The question is which of 11 crystals that contain manganese reaches a volume per atom of 9.5 Å³, with a tolerance of 0.2 Å³. Candidates are calculated individually with PBE in VASP. Each candidate's mean atomic mass is known beforehand and is given in the table below.

```
candidate,structure,mean atomic mass (u)
La2Mn13Fe4B2,C2/m,59
YMn4Si4,P4_2/n,47
ZrMn6Ge2Sn4,P6/mmm,80
MnNi3C3,Pnma,38
MnFeNi3Pt3,P-4m2,109
Mn6ZnHgCN,P4/mmm,62
Dy4Mn5Co3,P6_3/mmc,92
DyMn12B6,R-3m,47
LuMn6Pb6,P6/mmm,134
MnFeCoSi,I-4,49
Lu4Mn5Fe3,P6_3/mmc,95
```

Earlier results for crystals that contain manganese show that those with a higher mean atomic mass mostly have a larger volume per atom. This guides the choice of the next candidate.

LuMn6Pb6 is calculated first and gives 20.7 Å³. Above target. Next is MnNi3C3, chosen for its lower mean atomic mass (38 u), with the result 9.6 Å³. The result matches the target of 9.5 Å³ within the tolerance, so this crystal is the one sought.